LaCl3 (P6_3/m): setting the volume per atom through the choice of biaxial strain in the (0001) plane

The aim was a volume per atom of 26.48 Å³ for LaCl3 (P6_3/m), to within 0.04 Å³, by adjusting the biaxial strain in the (0001) plane. The calculations used PET-MAD-S 1.6 in UPET. The available settings are limited to -2.4, -1.6, -0.8 and 0 %, so the answer has to be taken from among these.

At 0 %, the calculation gives 26.94 Å³. At this point the result is too high. It is known that stretching a crystal usually gives it more volume, so the search moves to −0.8 %. This gives 26.71 Å³. A straight line through the last two runs reaches the target at about −1.60 %. The nearest available setting is −1.6 %, which gave 26.48 Å³. This agrees with 26.48 Å³ within the tolerance, so no further runs are needed.